My goal was to find, among 14 crystals that contain niobium, one whose Young's modulus comes to 99.87 GPa within 10.00 GPa. I ran PET-OMat-S calculations in UPET 0.3.1 for one candidate at a time.

Here is the formation energy for each candidate, taken from earlier calculations:

| candidate | formation energy (eV/atom) |
|---|---|
| Nb2BiAsS4 (P-3m1) | -0.72 |
| Ta2Nb2WGe5 (R-3m) | 0.17 |
| TaNbN2 (Pm) | -1.12 |
| NbV3Si4 (Pmmm) | -0.29 |
| TaNbMoP3 (Amm2) | -0.84 |
| NbNi2PtSi4 (Pm) | -0.38 |
| NbWAs2P2 (Cm) | -0.37 |
| TiNbSiGe (Pmmm) | -0.36 |
| Nb3GeN (Cmcm) | -0.74 |
| Ti3NbSi8 (Cm) | -0.53 |
| NbAl12 (Im-3) | -0.09 |
| Nb6AlPt (P-4m2) | -0.31 |
| Ta3NbC4 (Pmm2) | -0.21 |
| Zr3NbC4 (Pm-3m) | -0.83 |

The choice was guided by earlier results on crystals that contain niobium: those with a higher formation energy mostly have a lower Young's modulus.

The first crystal I calculated was NbNi2PtSi4, which gave 132.36 GPa. The result exceeded the target, and a candidate with a higher formation energy was chosen, NbV3Si4 at -0.29 eV/atom. This gave 175.91 GPa. NbV3Si4 moved the result away from the target despite its formation energy, which shows that formation energy isn't the whole story. The search went on from there. Since the value exceeds the target, NbAl12 comes next, with a higher formation energy of -0.09 eV/atom. It gives 93.44 GPa. So this is the crystal I was looking for, and I stopped after three runs.